Finding a crystal with the required defect formation energy among sulfur vacancies

Find which of 14 sulfur vacancies has a defect formation energy within 0.1 eV of 1.8 eV. Each candidate is calculated in turn, using rev-vdW-DF2 in VASP 6.6.1. Earlier calculations give the maximum shift of a host atom of each candidate, listed below.

```
candidate  crystal structure                                               defect  max. shift of a host atom (Å)
HfTiSe2S2                 Pm  S vacancy (next to 1 Hf and 2 Ti), cell of 23 atoms                           0.39
Pt2Se3S                 P3m1                          S vacancy, cell of 23 atoms                           0.18
Mo2Te3S                 P3m1                          S vacancy, cell of 23 atoms                           0.12
NbW3SeS7                P3m1            S vacancy (site 7 of 7), cell of 35 atoms                           0.21
CoSO                    P3m1                          S vacancy, cell of 26 atoms                           0.14
TaReMo2S8               Pmm2            S vacancy (site 2 of 4), cell of 23 atoms                           0.05
MoSnS4                 P-6m2           S vacancy (next to 3 Mo), cell of 23 atoms                           0.12
Mo4Se5S3                P3m1            S vacancy (site 3 of 3), cell of 35 atoms                           0.10
Sb4Se3S3                  Pm            S vacancy (site 2 of 6), cell of 39 atoms                           0.52
MoS2                P6_3/mmc                          S vacancy, cell of 23 atoms                           0.04
PtSnSe2S2                 Pm  S vacancy (next to 1 Pt and 2 Sn), cell of 23 atoms                           0.74
Ge2TeS                   R3m                          S vacancy, cell of 27 atoms                           0.09
Mo2TeSeS2               P3m1            S vacancy (site 2 of 2), cell of 23 atoms                           0.05
SbS                    P-3m1            S vacancy (site 3 of 3), cell of 35 atoms                           0.34
```

For sulfur vacancies, earlier results show the defect formation energy is mostly lower where the maximum shift of a host atom is larger. That points the way.

The calculation for the S vacancy in NbW3SeS7, taken first, gives 2.8 eV. The result is too high, so a crystal with a larger maximum shift of a host atom comes next: the S vacancy in Sb4Se3S3, with a maximum shift of a host atom of 0.52 Å. It gives 1.8 eV. The target of 1.8 eV is met by the S vacancy in Sb4Se3S3 (1.8 eV), after two runs.